Among 9 films that contain gallium, we look for one with an ionisation energy of 4.5 eV, within 0.1 eV, calculating each candidate separately with vdW-DF in SIESTA 5.4.2. Structural relaxation was done beforehand, with PBE.

The table lists the band gap of each candidate, taken from earlier calculations.

| candidate | crystal structure | film | band gap (eV) |
|---|---|---|---|
| Al6Ga4As5P5(100) | – | 8 Å, P at the surface | 1.42 |
| AlGaO3(100) | C2/m | 11.8 Å | 3.07 |
| Al6Ga4Sb5As5(100) | – | 8 Å, Sb at the surface | 0.76 |
| GaN(110) | zinc blende | 8.0 Å | 1.49 |
| Ga2In3As4P(11-20) | R3m | 4.2 Å | 1.68 |
| Al3Ga2As5(100) | – | 8 Å, As at the surface | 1.35 |
| AgGaS2(110) | I-42d | 4.1 Å | 2.60 |
| AlGa4As5(010) | Cm | 8.2 Å | 1.27 |
| Ga2SbP(11-20) | R3m | 6.2 Å | 0.26 |

Within films that contain gallium, those with a larger band gap have mostly shown a higher ionisation energy in earlier results, and this guides the search.

1. We start with Ga2In3As4P(11-20), which gives 5.2 eV.
2. Since the value is too high, we turn to AlGa4As5(010), with a smaller band gap of 1.27 eV. The result is 5.1 eV.
3. This is too high, so a crystal with a smaller band gap is tried next: Al6Ga4Sb5As5(100), whose band gap is 0.76 eV. It gives 4.5 eV.

That matches the target of 4.5 eV, so this is the crystal that was sought.